We look among 12 crystals that contain zinc for a band gap of 1.155 eV, within 0.090 eV. The band gap is computed for a single candidate at a time, using r2SCAN in GPAW.

For each candidate, the formation energy comes from earlier calculations. They are listed here.

| candidate | structure | formation energy (eV/atom) |
|---|---|---|
| LiZn3 | P6_3/mmc | −0.15 |
| Zn3SeS2 | R3 | −0.95 |
| Cs4ZnAsP | R3m | −0.56 |
| Zn3SO2 | Cmc2_1 | −1.38 |
| Mg5ZnO6 | P4/mmm | −2.72 |
| Zn2Al3 | P-3m1 | 0.15 |
| ZnSnAsP | Cc | −0.28 |
| ZnGa2Se4 | I-4 | −0.78 |
| Zn3HgSe4 | P3m1 | −0.68 |
| NaZnAs | half-Heusler | −0.39 |
| Mg3Zn3Cd2Se8 | Cmm2 | −1.05 |
| Zn3P2 | P-3m1 | −0.14 |

Among crystals that contain zinc, a higher formation energy mostly goes with a smaller band gap, according to earlier results. The search uses this to pick the next candidate. For ZnGa2Se4, the first candidate, the band gap is 2.045 eV. The result is above the target. We turn to a crystal with a higher formation energy: LiZn3, at −0.15 eV/atom. Its result is 0.000 eV. A linear estimate points to a formation energy near −0.51 eV/atom. The nearest remaining candidate is Cs4ZnAsP, with −0.56 eV/atom. Its result is 1.092 eV. That matches the target of 1.155 eV. The search ends here, after three runs.